## Finding the biaxial strain in the (0001) plane that gives HfS2 (CdI2 type) a target minimum direct gap

We want to find the biaxial strain in the (0001) plane at which HfS2 (CdI2 type) has a minimum direct gap of 1.565 eV, give or take 0.020 eV. The runs use LDA in FLEUR. We started from structures that had been relaxed with PBE+D3(BJ). Only the following settings are available for runs: -3.6, -2.4, -1.2 and 0 %.

Our first setting is 0 %, which gives 1.626 eV. With the first run at the end of the range already too high, every remaining candidate lies on one side. The workflow picks −2.4 % and obtains 1.447 eV. The last two results, joined by a straight line, point to about −0.8 %. Running at the nearest available setting, −1.2 %, gives 1.559 eV. This meets the target within the tolerance. The search took three runs in total.